This search fixes the biaxial strain in the (0001) plane for which SiSe2 (CdI2 type) reaches a mean nearest-neighbour distance of 2.5464 Å, give or take 0.0010 Å. Calculations: rVV10, VASP. We can run the calculations only at 0, +0.75, +1.5 and +2.25 %.

Starting point 0 %. Result: 2.5168 Å. The current value is too low. Because stretching a crystal usually moves its atoms apart, the search continues with +1.5 % and gets 2.5363 Å.

The linear estimate from the last two runs points to +2.28 %. We run at +2.25 %, the closest setting we have, and get 2.5461 Å. That is within the tolerance. The search takes three runs in total.